This entry records a search for the pressure at which BN (zinc blende) attains a minimum direct gap of 8.98 eV to within 0.02 eV, using PBE in the unnamed plane-wave code. For this question the available runs cover -2, -1, 0, 0.9, 2.1, 4.5, 9, 15, 22.5 and 30 GPa only.

A first calculation at 0 GPa returns 8.79 eV. That falls short of the target, but one run alone does not reveal the direction to take. A second run at 2.1 GPa yields 8.82 eV. A straight line through the last two runs reaches the target at about 13.30 GPa. The nearest available setting is 15 GPa, which gives 8.97 eV. This result lies within the tolerance, and the search ends.